There are 9 candidates, all cadmium-doped crystals that contain phosphorus. The goal is a substitution energy of 0.8 eV, with a tolerance of 0.1 eV. Calculations use PBE in GPAW 26.7.0, one crystal at a time.

Earlier calculations give the change in volume per atom of each candidate:

\begin{tabular}{lrrr}
\hline
candidate & crystal structure & defect & change in volume (\%) \\
\hline
MgCuP & Pnma & Cd-doped, cell of 24 atoms & 4.210 \\
AlIn5P6 & Pm & Cd-doped, cell of 24 atoms & -0.241 \\
Al3As2P & Imm2 & Cd-doped, cell of 30 atoms & 1.317 \\
Al2In3As3P2 & R3m & Cd-doped, cell of 30 atoms & -0.231 \\
Al7As6P & Imm2 & Cd-doped, cell of 28 atoms & 1.431 \\
Au2P3 & C2/m & Cd-doped, cell of 30 atoms & 0.906 \\
BPO4 & I-4 & Cd-doped, cell of 30 atoms & 15.641 \\
ZnSnAsP & Pmm2 & Cd-doped, cell of 32 atoms & 1.412 \\
In3AsP2 & P3m1 & Cd-doped, cell of 24 atoms & -0.322 \\
\hline
\end{tabular}

Earlier results for cadmium-doped crystals that contain phosphorus show a trend. Those with a larger change in volume per atom mostly have a higher substitution energy. This guides the choice.

1. The opening candidate, Cd-doped Al3As2P, yields 1.6 eV.
2. Too high. Cd-doped In3AsP2, with a smaller change in volume per atom of -0.322 %, comes next. It yields 0.8 eV.

This crystal fits the requirement. No further candidates are needed.